This search looks for the biaxial strain in the (0001) plane that gives MgZnO2 (R-3m) a volume per atom of 10.011 Å³, with a tolerance of 0.010 Å³. All runs use SevenNet-l3i5 in SevenNet. Runs are available only at 0, +0.75, +1.5 and +2.25 %.

The search starts at 0 %, which gives 9.917 Å³.

It is known that stretching a crystal usually gives it more volume. The value so far being too low, +0.75 % was chosen next and gave 10.015 Å³.

The value is close enough to the target, so no further run is needed. The search took two runs.